Which biaxial strain in the (0001) plane brings LaTi2BiO6 (R32) to the desired volume per atom

Using PBEsol in SIESTA, I searched for the biaxial strain in the (0001) plane at which the volume per atom of LaTi2BiO6 (R32) equals 12.048 Å³, within a tolerance of 0.010 Å³. Only the settings -0.8, 0, +0.8 and +1.6 % can be run, and no values in between.

A first run at +0.8 % gave a value of 12.159 Å³. It is known that stretching a crystal usually gives it more volume. As the value was too high, the next run used -0.8 %, and the result was 12.046 Å³. With this result the target is met within the tolerance, after two runs. Between the runs, exactly 12.048 Å³ would lie at about -0.772 %, by interpolation.